**Finding a wanted maximum zone-centre phonon frequency without LO shift among crystals that contain lead**

I sought, among 12 crystals that contain lead, a crystal with a maximum zone-centre phonon frequency without LO shift of 555.86 cm⁻¹ within 20.00 cm⁻¹. The maximum zone-centre phonon frequency without LO shift was computed with SevenNet-l3i5 in SevenNet, one candidate at a time.

I begin with the mean nearest-neighbour distance of the candidates, known from earlier calculations and given in the table below.

| candidate | structure | mean nearest-neighbour distance (Å) |
|---|---|---|
| TaAlPb2O6 | P4/mmm | 2.11 |
| Ba2GePbO6 | P4/mmm | 2.18 |
| ZrSnPb2O6 | Amm2 | 2.16 |
| Pb7Se2S5 | C2/m | 3.01 |
| Ti2GePbO6 | P4/mmm | 2.11 |
| CaHf2PbO6 | Pmm2 | 2.13 |
| ZrNb2Pb3O9 | P4/mmm | 2.23 |
| SrZrHfPbO6 | Pm | 2.16 |
| Zr3Hf3AlPb | R-3 | 2.85 |
| Sc2Zn4CoPb4 | Pmm2 | 2.84 |
| KPbF3 | cubic perovskite | 2.62 |
| TaPb2AsO6 | Fm-3m | 2.20 |

To choose among the candidates, I rely on a trend seen in earlier results for crystals that contain lead: where the mean nearest-neighbour distance is larger, the maximum zone-centre phonon frequency without LO shift is mostly lower.

The first candidate is TaPb2AsO6, with a maximum zone-centre phonon frequency without LO shift of 789.97 cm⁻¹. This is too high, so I turned to a crystal with a larger mean nearest-neighbour distance: KPbF3, whose mean nearest-neighbour distance is 2.62 Å. It gives 196.34 cm⁻¹. This is too low, so I turned to a crystal with a smaller mean nearest-neighbour distance: ZrNb2Pb3O9, whose mean nearest-neighbour distance is 2.23 Å. It gives 567.12 cm⁻¹. I stop here, since this crystal meets the target of 555.86 cm⁻¹.